Among 13 crystals of the CsCl type, which one has an elastic constant C12 of 61.96 GPa, to within 6.00 GPa? Candidates are calculated one after the other with SevenNet-0 in SevenNet. Earlier calculations provide the volume per atom for every candidate, as summarised in the following table.

| candidate | volume per atom (Å³) |
|---|---|
| AlRh | 13.558 |
| CdAg | 19.657 |
| MnZn | 13.635 |
| LuIr | 18.884 |
| NbMo | 17.022 |
| BaZn | 34.937 |
| MgPd | 16.190 |
| AlCo | 11.636 |
| LiGd | 26.426 |
| CuPd | 13.711 |
| LaZn | 26.563 |
| GdAg | 24.973 |
| LiMg | 20.180 |

For crystals of the CsCl type, previous results indicate that the elastic constant C12 is mostly lower where the volume per atom is larger. The next candidate is chosen on this basis. Starting with CdAg, the result obtained is 73.65 GPa. Since the result exceeds the target, the next candidate should have a larger volume per atom. GdAg, at 24.973 Å³, is selected and yields 58.34 GPa. At 58.34 GPa, the value for GdAg is sufficiently close to 61.96 GPa, completing the search after two runs.